Search over strain along [0001] under uniaxial stress for a chosen volume per atom of SnTeS (P3m1)

Search over strain along [0001] under uniaxial stress for SnTeS (P3m1): the volume per atom should come to 27.73 Å³ within 0.03 Å³. Calculations: r2SCAN+D3(BJ), VASP 6.6.1. Calculations can be done at 0, +1, +2 and +3 % only.

First run at 0 %: 27.31 Å³. Current value: too low. It is known that stretching a crystal usually gives it more volume. This points to +2 % as the next setting, and it gives 27.73 Å³. That lies close enough to the target of 27.73 Å³, and the search stops here after two runs.